This search looks for the biaxial strain in the (010) plane that gives SiGe2SnO8 (Immm) a density of 5.882 g/cm³, with a tolerance of 0.010 g/cm³. All runs use MACE-MPA-0 in MACE 0.3.16. Runs are available only at -2.4, -1.6, -0.8 and 0 %.

The run at 0 % comes first and gives 5.803 g/cm³. It is known that stretching a crystal usually lowers its density. The value so far being too low, −0.8 % was chosen next and gave 5.879 g/cm³. The target of 5.882 g/cm³ is met within the tolerance, and the search is complete.